Calculations with PBEsol in VASP 6.6.1 are used to determine the thickness of a film with (11-20) faces at which SrCdSnH2 (P3m1) attains a band gap of 0.50 eV, to within 0.02 eV. The calculations, however, can be carried out only at the settings 7.1, 9.5, 11.9 and 14.2 Å, and the answer must therefore be sought among these values.

Starting at 7.1 Å, one obtains 0.67 eV.

The search began at an end of the available settings, where the result proved too high. With every remaining option on the opposite side, the natural next step was 11.9 Å, and it produced 0.32 eV.

The target thus lies between the results at 7.1 Å and 11.9 Å, so the next run is made at 9.5 Å, between the two. It gives 0.51 eV.

That is close enough to 0.50 eV, so no further run is needed.